The task is to find the pressure at which Li2TaNbO6 (P4/m) has a lattice parameter c of 3.8834 Å, to within 0.0050 Å. The lattice parameter c is calculated with PBE in CP2K. We are restricted to runs at 0, 5, 10 and 20 GPa.

The search begins with a run at 0 GPa, which gives 3.9371 Å. The value so far is too high. Since pressure usually shortens the lattice parameters, the next setting to try is 10 GPa, which gives 3.8838 Å. No more runs are needed, since this result is within the tolerance of the target.